Among 14 crystals of space group P2_1/c I want to find one with a band gap of 0.47 eV, within 0.10 eV. The band gap is computed with LDA in CP2K for one candidate after another. The table below lists the volume per atom of every candidate, taken from earlier calculations.

| candidate | volume per atom (Å³) |
|---|---|
| BiSe | 29.1 |
| ZrO2 | 11.3 |
| LaAs2 | 23.9 |
| VO2 | 8.8 |
| Sn2P2O7 | 14.4 |
| SiGeO4 | 8.3 |
| ZnSiN2 | 10.6 |
| InCuBr3 | 23.8 |
| TiO2 | 9.3 |
| ZnGeN2 | 11.5 |
| ZrS2 | 19.2 |
| ZrSnO4 | 11.1 |
| ZnP4 | 17.5 |
| ZnCdSe4 | 21.6 |

Within crystals of space group P2_1/c, earlier results point to a trend: the volume per atom and the band gap mostly move in opposite directions. I choose the next candidate with this in mind.

My first choice is ZnSiN2, with a result of 3.50 eV. Too high, then. I move to LaAs2, whose volume per atom is larger at 23.9 Å³, and get 0.00 eV. A straight line through the last two results puts the target at a volume per atom of about 22.1 Å³. Of the crystals left, ZnCdSe4 comes nearest, at 21.6 Å³, and it gives 0.52 eV. That meets the target 0.47 eV within the tolerance, so the search ends with this crystal.